## Finding a chosen formation energy among crystals of space group Cm that contain copper

The target is a formation energy of -0.3978 eV/atom, within 0.0600 eV/atom. There are 8 crystals of space group Cm that contain copper to choose from. Candidates are calculated one by one, using MACE-MPA-0 in MACE.

The mean nearest-neighbour distance of every candidate is known from earlier calculations. Here they are.

```
candidate     mean nearest-neighbour distance (Å)
Co2CuAg                                     2.496
Cu2GeSe3                                    2.394
Cu2GeS3                                     2.245
Mg2ZnCd2CuO6                                2.022
Mg2Zn2CdCuO6                                2.006
Cu2GeTe3                                    2.587
Al3In2CuO8                                  1.903
CuAgGeSe3                                   2.443
```

Earlier results for crystals of space group Cm that contain copper show a trend. Those with a larger mean nearest-neighbour distance mostly have a higher formation energy. This guides the choice.

The first candidate is Mg2ZnCd2CuO6. Its formation energy comes out at -1.6172 eV/atom. This lies below the target. A larger mean nearest-neighbour distance should help. Cu2GeSe3 is taken next, with a mean nearest-neighbour distance of 2.394 Å. The result is -0.2145 eV/atom. This lies above the target. A smaller mean nearest-neighbour distance should help. Cu2GeS3 is taken next, with a mean nearest-neighbour distance of 2.245 Å. The result is -0.2693 eV/atom. The search ends here without a match. The results so far and the guiding rule place the wanted mean nearest-neighbour distance between 2.022 Å and 2.245 Å. No untried candidate falls in that range. The closest result came from Cu2GeS3, with -0.2693 eV/atom.